Screening crystals of three elements by their formation energy

We wish to identify which of 14 crystals of three elements comes within 0.10 eV/atom of a formation energy of -2.44 eV/atom. Each candidate is calculated separately in MACE with MACE-MPA-0+D3(BJ). We already know the mean atomic mass of all candidates. It is listed below.

| candidate | structure | mean atomic mass (u) |
|---|---|---|
| ZnSn2O5 | Cmcm | 48 |
| Si2CO6 | C2 | 18 |
| AlGa3O6 | R3 | 33 |
| SiBiTe3 | P-31m | 124 |
| MgBi2O6 | P4_2/mnm | 60 |
| GaIn4As5 | R3m | 90 |
| AgAuS | Cmcm | 112 |
| Hg7Te5S2 | Cm | 150 |
| ZnSnTe2 | R3m | 110 |
| MgSiO3 | C2/c | 20 |
| TaAgN2 | R-3m | 79 |
| TiNiCl6 | R3 | 40 |
| ZrSiO4 | Pmmm | 31 |
| Hg2TeO4 | P2/c | 85 |

For crystals of three elements, earlier results suggest a simple rule: where the mean atomic mass is higher, the formation energy is mostly higher as well. We let this rule guide the search. A first calculation is made for ZrSiO4. The result is -2.92 eV/atom. The result falls short of the target. Following the rule of thumb, we move to a higher mean atomic mass and calculate TiNiCl6, whose mean atomic mass is 40 u. The result is -1.37 eV/atom. From a straight line through the last two results we estimate a mean atomic mass of about 34 u. The best match among the remaining crystals is AlGa3O6 (33 u), for which we find -2.37 eV/atom. This crystal therefore meets the target of -2.44 eV/atom, and the search is complete. It took three runs.